A search among crystals that contain germanium for a wanted minimum direct gap

We seek, among 9 crystals that contain germanium, a crystal with a minimum direct gap of 2.4 eV. A deviation of 0.1 eV is accepted. Each candidate is calculated separately with SCAN, using VASP 6.6.1. For each candidate, the volume per atom has already been calculated. We collect these values here.

| candidate | structure | volume per atom (Å³) |
|---|---|---|
| SiGe3 | P-6m2 | 22.09 |
| HfGe2SnO8 | Cmmm | 10.79 |
| HfGeO4 | Cmmm | 10.83 |
| TiGeO4 | Cmmm | 9.90 |
| ZrGeO4 | Cmmm | 11.15 |
| ZrGe2SnO8 | Cmmm | 10.93 |
| Mg2Ge | antifluorite | 21.38 |
| MgGeO3 | Cmcm | 9.10 |
| ZnGeP2 | I-42d | 19.86 |

Earlier results suggest a rule that holds for crystals that contain germanium. Where the volume per atom is larger, the minimum direct gap is mostly smaller. We follow this rule in choosing candidates.

1. The first candidate is ZrGeO4. Its minimum direct gap comes out as 1.9 eV.
2. The result lies below the target. We therefore turn to a crystal with a smaller volume per atom: MgGeO3, at 9.10 Å³. Its value is 3.5 eV.
3. A linear estimate from the last two results points to a volume per atom near 10.51 Å³. The closest candidate left is HfGe2SnO8, with 10.79 Å³. Its value is 2.4 eV.

This crystal meets the requirement, and the search ends.